The question was which of 11 crystals that contain antimony had a mean nearest-neighbour distance of 2.4401 Å, within 0.0200 Å. We calculated the mean nearest-neighbour distance one candidate at a time, with PET-MAD-S 1.6 in UPET 0.3.1.

For each candidate, the mean atomic mass was known in advance. The table gives it.

```
candidate	mean atomic mass (u)
Sb2AsP (R3m)	87
SnSb2P2I2 (R3m)	97
Be2SiSnSb3As (P1)	76
Ga4SbAsP2 (Pmm2)	67
LaZnSbO (P4/nmm)	86
Na2SbPN4 (I-4)	32
K2SrCdSb2 (Pmc2_1)	87
AlInB2Sb4 (P-4m2)	81
Cs2AuSbBr6 (P4/mmm)	106
CuAgSb2S4 (Pmn2_1)	68
NaLuRhSb (P-42m)	106
```

We relied on a trend seen in crystals that contain antimony. Where the mean atomic mass was higher, the mean nearest-neighbour distance was mostly larger too. The next candidate was picked on that basis. First came Cs2AuSbBr6. Its mean nearest-neighbour distance was 2.9681 Å. That was too high. So a crystal with a lower mean atomic mass came next: Be2SiSnSb3As, with 76 u. It gave 2.4019 Å. We drew a straight line through the last two results. It reached the target at a mean atomic mass of about 78 u. The closest remaining candidate was AlInB2Sb4 (81 u). It gave 2.4440 Å. That result lay within the tolerance. This was the crystal looked for, found after three runs.